**The band gap of TaAlO4 (Cmc2_1) as a function of biaxial strain in the (001) plane**

Calculations with vdW-DF-C09, run in SIESTA 5.4.2, were set up to find the biaxial strain in the (001) plane at which the band gap of TaAlO4 (Cmc2_1) reached 3.53 eV, give or take 0.03 eV. The calculations started from structures that had already been relaxed with PBEsol. Only a fixed set of settings was available for the simulations: -1.5, -0.75, 0, +0.75 and +1.5 %.

The first run, at 0 %, gave 3.24 eV. The value was below the target, but one run gave no direction, so the next was made at +1.5 %, giving 2.93 eV.

Drawing a straight line through the two latest results suggested about -1.40 %. The nearest setting, -1.5 %, gave 3.53 eV. That settled it. The result lay within the tolerance, and three runs had been enough.

The table that follows records all the runs in the order they took place.

```
strain (%)	band gap (eV)
0	3.24
1.5	2.93
-1.5	3.53
```